Using rev-vdW-DF2 in CP2K, runs on NbW2CN2 (Cm) are made at several values of biaxial strain in the (001) plane until the volume per atom comes to 10.35 Å³, within 0.02 Å³. Calculations could be carried out only at the following settings: -0.75, 0, +0.75 and +1.5 %.

Starting at 0 %, the calculation yielded 10.46 Å³.
The present result is too high, and because stretching a crystal usually gives it more volume, the appropriate side of the range is clear. The next run, at −0.75 %, returned 10.35 Å³.
This result falls within the accepted tolerance around the target of 10.35 Å³. No further setting was tested.